To find the biaxial strain in the (100) plane that brings the volume per atom of Si2SnO6 (C2/c) to 12.51 Å³ (within 0.02 Å³), I ran a series of SevenNet-0 calculations in SevenNet 0.13.0. The only settings I can do runs at are -1, -0.5, 0, +0.5 and +1 %.

First I tried 0 %. That gives 12.61 Å³. So far the value is too high. We know that stretching a crystal usually gives it more volume, so the next setting I tried was −1 %. It gave 12.44 Å³.

Linearly, the last two runs point to about −0.59 %. I used −0.5 %, the nearest available setting, which comes out at 12.52 Å³. With 12.52 Å³ at −0.5 %, the target of 12.51 Å³ is met after three runs.